The aim here is to find the biaxial strain in the (0001) plane at which the in-plane stress of Si2GeSn (P3m1) reaches 3.36 GPa within 0.40 GPa, using GFN1-xTB calculations in tblite 0.8.0. Runs are available at -3, -1.5, +1.5 and +3 % and at no other settings, which means the setting in question can only be one of these.

A first calculation at −3 % yields −4.12 GPa. It is known that more stretching needs more tensile stress. With the current value too low, this pointed the search toward −1.5 %, and the run there gave −2.07 GPa. A linear estimate from the last two results places the target near +2.5 %. The closest setting available is +3 %, where the value is 3.38 GPa. This lies within the tolerance, so the search ends here after three runs.